### Tuning the minimum direct gap of Al3AsP2 (P3m1) by pressure

I sought the pressure at which the minimum direct gap of Al3AsP2 (P3m1) comes to 2.481 eV with a tolerance of 0.008 eV, running optB88-vdW calculations in CP2K at several settings. The available data are limited to the settings 0, 1, 2 and 4 GPa.

The run at 4 GPa, with which I began, gives 2.583 eV. I began at one end of the range of settings, and the result there was too high. All remaining candidates lie on the opposite side, so the second run uses 1 GPa. It gives 2.463 eV. Because 1 GPa and 4 GPa give results on opposite sides of the target, I next ran at 2 GPa, which lies between them, and found 2.505 eV. The closest I can get is 1 GPa, which gives 2.463 eV. The target of 2.481 eV lies between the results for 1 GPa and 2 GPa, neighbouring settings with no other available setting between them, and neither is within the tolerance. Joining the two results by a straight line, I find the target at about 1.4 GPa.

For reference, I collect every run from this section in the following table, in the order in which they were carried out.

\begin{tabular}{lr}
\hline
pressure (GPa) & minimum direct gap (eV) \\
\hline
4 & 2.583 \\
1 & 2.463 \\
2 & 2.505 \\
\hline
\end{tabular}